This entry searches 10 tin-doped crystals for a substitution energy of 3.0 eV, within 0.1 eV. Each candidate is calculated in turn with PBEsol in VASP.

Below is the distance to the site's neighbours for every candidate. These values were calculated earlier.

```
candidate  crystal structure                                                                defect  mean distance to neighbours (Å)
Al2GaSb3                P3m1                                            Sn-doped, cell of 24 atoms                           2.6357
PbCl2                   Pnma                                            Sn-doped, cell of 24 atoms                           2.9252
ScAlGa2O6                 R3                                            Sn-doped, cell of 40 atoms                           2.1759
Na3SbO4                P-43n                                            Sn-doped, cell of 32 atoms                           1.9725
GaP              zinc blende                                            Sn-doped, cell of 32 atoms                           2.5376
BPO4                     I-4                                            Sn-doped, cell of 30 atoms                           1.9422
Sb                      R-3m  Sn-doped, +1.5% biaxial strain in the (0001) plane, cell of 32 atoms                           3.1092
TiPdGe                 P-62m                                            Sn-doped, cell of 27 atoms                           2.6790
Cu3AsSe4               I-42m                                            Sn-doped, cell of 32 atoms                           2.5724
AlCo               CsCl type                                            Sn-doped, cell of 32 atoms                           2.5039
```

Among tin-doped crystals, those with a larger distance to the site's neighbours mostly have a lower substitution energy. The search uses this as a guide.

The first candidate is Sn-doped PbCl2. Its substitution energy comes out at 0.4 eV. The value falls short. Moving to a smaller distance to the site's neighbours, the next candidate is Sn-doped AlCo (2.5039 Å). It gives 1.8 eV. A linear estimate from the last two results gives a distance to the site's neighbours of about 2.1428 Å. The closest remaining candidate is Sn-doped ScAlGa2O6, at 2.1759 Å. The result is 3.0 eV. This crystal is the one sought. The search ends.